The aim is to find the pressure that gives KLaHfTiO6 (F-43m) a mean nearest-neighbour distance of 2.1267 Å, to within 0.0010 Å. We run calculations with PBEsol in VASP to find it. The runs are limited to 0, 2, 4, 6 and 8 GPa.

We start at 6 GPa. The result is 2.1053 Å.

It is known that pressure usually brings the atoms closer together. The current value is too low, so the next setting was 4 GPa. This run gave 2.1122 Å.

A straight line through the last two runs reaches the target at about -0.2 GPa. The nearest setting we can use is 0 GPa. It gives 2.1271 Å.

So the target of 2.1267 Å is met within the tolerance. It took three runs.